The question is which of 8 crystals of space group R3m has a band gap of 1.321 eV, within 0.080 eV. The band gap is calculated for one candidate at a time with HSEsol in the unnamed code. These calculations start from structures that had already been relaxed with PBE. Each candidate comes with a known mean atomic mass, listed here.

| candidate | mean atomic mass (u) |
|---|---|
| Ga2SbP | 73.05 |
| Al4GaAs4P | 50.83 |
| ErTlTeSe | 144.55 |
| SnPb4Te2Se3 | 143.96 |
| SiC | 20.05 |
| GaInSb2 | 107.02 |
| InAuSb2 | 138.83 |
| YSc3GaN5 | 36.35 |

Since earlier results for crystals of space group R3m show that a higher mean atomic mass mostly comes with a smaller band gap, that relation is used to decide which candidate to try.

1. The first candidate is GaInSb2, and its band gap comes out at 0.000 eV.
2. That is too low, so the next candidate should have a mean atomic mass that is lower: YSc3GaN5, with 36.35 u. It gives 1.267 eV.

This is the crystal we were looking for, so the search stops here.